Our question concerns Lu2ScInN4 (I-4m2): for which biaxial strain in the (110) plane is its density equal to 9.487 g/cm³, within a tolerance of 0.020 g/cm³? We answer it by calculation, using GPAW with PBEsol. The calculations can be carried out only at the following settings: -2.25, -1.5, -0.75 and 0 %.

To begin with, we try 0 %, and the result is 9.388 g/cm³. The value so far is too low. We know that stretching a crystal usually lowers its density, so the next setting to try is -1.5 %. It gives 9.590 g/cm³. The last two runs define a straight line, which crosses the target at approximately -0.74 %. At the nearest available setting, -0.75 %, we obtain 9.489 g/cm³. With this result the target is met within the tolerance. In total the search required three runs.

For reference, every run from the preceding steps is collected in the following table, in the order of execution.

| strain (%) | density (g/cm³) |
|---|---|
| 0 | 9.388 |
| -1.5 | 9.590 |
| -0.75 | 9.489 |